**Using biaxial strain in the (001) plane to steer ZrHf3O8 (P-42m) toward a chosen minimum direct gap**

At which biaxial strain in the (001) plane does the minimum direct gap of ZrHf3O8 (P-42m) reach 4.227 eV, within 0.030 eV? We answer this with PBEsol calculations in VASP. The settings available for the runs are -1, 0, +1 and +2 %, and no others.

The first run, at 0 %, gives 4.447 eV. Too high so far. To learn which way to move, we add a run at -1 %, which gives 4.512 eV. Since the step went the wrong way, we run at +1 % on the opposite side and get 4.228 eV. That result is close enough to the target of 4.227 eV, and we stop after three runs.